**The density of ScAl2GaO6 (R3) as a function of biaxial strain in the (0001) plane**

The question addressed here is at which biaxial strain in the (0001) plane the density of ScAl2GaO6 (R3) equals 4.626 g/cm³ to within 0.007 g/cm³. Calculations with PBEsol in Quantum ESPRESSO are used to answer it. The available runs are restricted to the settings -2.25, -1.5, -0.75 and 0 %.

A first calculation at 0 % gives 4.586 g/cm³.

It is known that stretching a crystal usually lowers its density. With the present value too low, the appropriate next setting is -0.75 %, and it gives 4.630 g/cm³.

The value is within the tolerance of the target, so the search stops here, after two runs in total.

The setting for exactly 4.626 g/cm³, interpolated between the runs, is about -0.682 %.